Calculations with rev-vdW-DF2 in CP2K 2026.2 are used to locate the biaxial strain in the (001) plane at which ZrVW (Imma) has a mean nearest-neighbour distance of 2.756 Å, within 0.001 Å. Calculations are available only at -1.5, -1, -0.5 and 0 %.

A first calculation at 0 % yields 2.785 Å. So far the value is too high. It is known that stretching a crystal usually moves its atoms apart. The next run accordingly used -0.5 % and obtained 2.782 Å. This moved toward the target without reaching it. Continuing in the same direction to -1 % gives 2.769 Å. From a linear estimate through the last two points, the target lies at about -1.50 %. The next run therefore uses -1.5 % and gives 2.756 Å. With this result inside the tolerance, the search is complete.

For reference, the runs described above are listed below in the sequence in which they were made.

| strain (%) | mean nearest-neighbour distance (Å) |
|---|---|
| 0 | 2.785 |
| -0.5 | 2.782 |
| -1 | 2.769 |
| -1.5 | 2.756 |